Which of 13 crystals that contain potassium has a band gap within 0.3 eV of 8.1 eV? Candidates are calculated one by one with HSE03 in the unnamed code. All structures had previously been relaxed with PBE.

Each candidate's mean atomic mass is known beforehand and is given in the table below.

```
candidate          mean atomic mass (u)
KTi2TaO6 (P4mm)                    41.2
KGaF4 (I-4m2)                      30.8
K2TaVO6 (P4/mmm)                   40.6
KInF4 (I-4m2)                      38.3
KScF4 (I-4m2)                      26.7
K2TaBiO6 (P4/mmm)                  56.4
KAlF4 (I-4m2)                      23.7
K2TaNbO6 (P4/mmm)                  44.8
K2MgMnF6 (C2/m)                    27.1
KLaV2O6 (P4/mmm)                   37.6
K2TaSbO6 (P4/mmm)                  47.7
KLaTa2O6 (P4/mmm)                  63.6
K2BaSi4 (Ima2)                     46.8
```

The candidates are crystals that contain potassium. For such crystals that contain potassium, earlier results link a higher mean atomic mass with a smaller band gap in most cases. The choice relies on this link.

Starting with K2TaSbO6, the result is 1.6 eV. To bring the value up, KAlF4 is calculated next, with a lower mean atomic mass of 23.7 u. It yields 8.3 eV. This crystal is the one that was looked for, and the search ends here.